At which pressure does the density of CsKCr4As4 (C2/m) reach 5.3 g/cm³, within 0.1 g/cm³? We answer this with PET-OMat-S calculations in UPET. We can only run the calculations at 0, 1, 2, 3 and 4 GPa.

We start at 2 GPa and get 5.6 g/cm³. The current value is too high. From physics, pressure raises the density. That points us to 0 GPa, and the run gives 5.3 g/cm³. That result is close enough to the target of 5.3 g/cm³, and we stop after two runs.